Finding a target elastic constant C11 among crystals of three elements

Which of 10 crystals of three elements has an elastic constant C11 of 85.66 GPa, within 5.00 GPa? We calculate the elastic constant C11 for one candidate at a time, with SevenNet-0 in SevenNet. Below is the volume per atom of each candidate, as found in earlier calculations.

| candidate | structure | volume per atom (Å³) |
|---|---|---|
| Hg2TeSe | P4/mmm | 26.9 |
| RbCdF3 | cubic perovskite | 18.3 |
| KInIr | half-Heusler | 26.5 |
| Co2CuSn | Heusler | 13.1 |
| Co3Ag5Ru2 | P-6m2 | 15.2 |
| KLaO2 | P6_3/mmc | 22.3 |
| CdCu3S4 | P3m1 | 19.4 |
| Ni2BiSb | P-6m2 | 18.6 |
| Cs2ClF | R-3m | 35.6 |
| MgZnSe2 | R3m | 25.3 |

Earlier results for crystals of three elements show a pattern. Those with a larger volume per atom mostly have a lower elastic constant C11. We use this to choose the next candidate.

1. Our first choice is KLaO2. The calculated elastic constant C11 is 139.55 GPa.
2. The value is above the target. Next comes Hg2TeSe, whose volume per atom is larger at 26.9 Å³. The result is 70.23 GPa.
3. Linear estimate puts the volume per atom at about 25.9 Å³, so MgZnSe2 (25.3 Å³) is next. It gives 80.76 GPa.

With this crystal the search is complete.